The biaxial strain in the (0001) plane at which BiFeO3 (R3c) reaches the density I was after

Using PBEsol in VASP 6.6.1, I looked for the biaxial strain in the (0001) plane at which the density of BiFeO3 (R3c) equals 8.626 g/cm³ to within 0.020 g/cm³. Only the following settings could be computed: -1.2, 0, +1.2 and +2.4 %.

I started at +2.4 % and got 8.346 g/cm³. So far the value was too low. It is well established that stretching a crystal usually lowers its density, so the next setting to try was +1.2 %, and it gave 8.468 g/cm³. By a straight line through the last two points, the target should lie around -0.4 %. At 0 %, the nearest setting, the result is 8.586 g/cm³. I moved the right way but fell short, so next came -1.2 %, which gives 8.699 g/cm³. Here the search comes up empty. The results for -1.2 % and 0 %, two neighbouring settings, lie on either side of the target of 8.626 g/cm³, but both fall outside the tolerance. 0 % is the closer, giving 8.586 g/cm³, and a straight line between the two reaches the target near -0.4 %.